Target: a band gap of 3.15 eV ± 0.01 eV for ZrHf2TiO8 (I-42m). Setting varied: biaxial strain in the (001) plane. Method: revPBE, run in SIESTA. All calculations use structures relaxed earlier with PBE. Only the settings 0, +1, +2 and +3 % are available for runs.

First run: 0 %, giving 3.34 eV. Since the first run sat at one end of the range and came out too high, only the settings on the opposite side are left. +1 % is next and gives 3.29 eV. The last two runs give a linear estimate of about +3.8 %. At +3 %, the nearest available setting, the result is 3.15 eV. The target 3.15 eV is met within the tolerance, and the search ends.